### Search for the strain along [001] under uniaxial stress that gives ScN (rock salt) a target volume per atom

At which strain along [001] under uniaxial stress does ScN (rock salt) have a volume per atom of 11.20 Å³? A deviation of up to 0.01 Å³ is accepted. The search uses PBEsol calculations run in the unnamed plane-wave code. No runs can be made at settings other than -1, 0, +1 and +2 %.

A first run at 0 % gives 11.13 Å³. The last result was too low. It follows from physics that stretching a crystal usually gives it more volume. The search accordingly proceeds to +2 %. The run gives 11.27 Å³. A linear estimate from the last two runs gives about +1.0 %. The closest setting available is +1 %. The run there gives 11.20 Å³. This matches the target of 11.20 Å³ closely enough. The search ends.